Finding the strain along [0001] under uniaxial stress that gives ZnCdO2 (R3m) a chosen mean nearest-neighbour distance

The question here is at which strain along [0001] under uniaxial stress the mean nearest-neighbour distance of ZnCdO2 (R3m) reaches 2.0488 Å, within 0.0005 Å. I answered it with PBE calculations in VASP. Results can be computed for 0, +1, +2 and +3 %, but not for any other setting.

A first run is made at +2 %. It gives 2.0557 Å. So far the result is too high. Since stretching a crystal usually moves its atoms apart, the next setting should be 0 %. The run with 0 % gives 2.0490 Å. This is within the tolerance. The search is complete.